Search over biaxial strain in the (110) plane for a target density in Ba2TiSnO6 (P4/mmm)

To find the biaxial strain in the (110) plane at which the density of Ba2TiSnO6 (P4/mmm) comes to 6.724 g/cm³ within 0.010 g/cm³, we ran PET-MAD-S 1.6 calculations in UPET. Calculations could be set up at -3, -2, -1 and 0 % and at no other settings.

Starting at 0 %, we obtained 6.631 g/cm³. Because stretching a crystal usually lowers its density and the last result was too low, the next setting followed directly: -1 %. Its run gave 6.726 g/cm³. This was within the tolerance, so the search ended after two runs.